Calculations with PBEsol in Quantum ESPRESSO 7.5 are used to find the share of Mg replaced by Ca for which Mg4CdO5 (Immm) attains a lattice parameter a of 3.2794 Å, to within 0.0200 Å. The settings considered here are restricted to 0, 25, 50, 75 and 100 %.

At 100 %, a value of 3.3690 Å is obtained.

The first calculation used the setting at one end of the range and gave a value above the target. The search was accordingly restricted to the remaining side, where 50 % yielded 3.1764 Å.

From a straight line through the two most recent results, the target is expected at about 77 %. The run is made at 75 %, the nearest available setting, and gives 3.2805 Å.

This lies within the tolerance, and the search was concluded after three runs.